## Tuning the minimum direct gap of CaZr2PbO6 (Amm2) through the pressure

In this exercise we ask at which pressure the minimum direct gap of CaZr2PbO6 (Amm2) reaches 2.964 eV, within 0.009 eV. We answer the question with PBEsol calculations in SIESTA. Keep in mind that runs are available only at 0, 4, 8 and 16 GPa, so the answer has to be one of these values.

A first run at 0 GPa gives a value of 3.148 eV. Since the first run already sat at an end of the range and came out too high, the search can only move the other way. 8 GPa gives 2.998 eV.

The last step went in the right direction but not far enough, so we go on to 16 GPa, which gives 2.958 eV. This result is within the tolerance, which completes the search. For an exact value of 2.964 eV, interpolation between the runs gives a setting of about 14.80 GPa.